**MnPt3 (Cu3Au type): the pressure needed for a target mean nearest-neighbour distance**

The aim is the pressure at which the mean nearest-neighbour distance of MnPt3 (Cu3Au type) comes to 2.727 Å, within 0.002 Å. The runs use PBEsol in VASP 6.6.1. Calculations are available only at 0, 3, 6 and 12 GPa.

At 0 GPa, the first run yields 2.738 Å. It is known that pressure usually brings the atoms closer together. The value so far is too high, so the search continues with 6 GPa, which yields 2.717 Å.

Drawing a straight line through the last two points puts the target near 3.1 GPa. At 3 GPa, the nearest available setting, the value is 2.727 Å. The value falls within the tolerance, and no further runs are needed.

The complete list of runs, in the sequence they were carried out, is given here.

```
pressure (GPa),mean nearest-neighbour distance (Å)
0,2.738
6,2.717
3,2.727
```